**Screening crystals that contain oxygen by volume per atom**

The question was which of 13 crystals that contain oxygen has a volume per atom of 9.254 Å³, to within 0.200 Å³. I calculated the volume per atom for one candidate at a time with SevenNet-0 in SevenNet. For guidance, the table below gives the known mean atomic mass of each candidate.

| candidate | mean atomic mass (u) |
|---|---|
| SrMgO4 (P2_1/c) | 29.32 |
| Rb3AgO2 (R-3c) | 66.05 |
| Zr2HfSiO8 (P-4m2) | 43.08 |
| BaSrO4 (Pmmn) | 48.16 |
| Li2PbO2 (C2/c) | 50.62 |
| Hf3VO8 (Cm) | 59.53 |
| NaSnO3 (P4mm) | 37.94 |
| Si3SnO8 (Immm) | 27.58 |
| SiGe2SnO8 (Immm) | 35.00 |
| AlGaO3 (I4/mcm) | 28.94 |
| GeSnO4 (P2_12_12) | 42.56 |
| TaNbBi2O8 (Pm) | 68.32 |
| ScInO3 (R-3c) | 41.55 |

For crystals that contain oxygen, previous results suggest that where the mean atomic mass is higher, the volume per atom is mostly larger too. I let that guide the search.

For AlGaO3, the first candidate, the volume per atom came out as 9.903 Å³.

Being above the target, this pointed towards a lower mean atomic mass, so I took Si3SnO8 next, with a mean atomic mass of 27.58 u, and got 9.172 Å³.

So this is the crystal in question, and the search ended after two runs.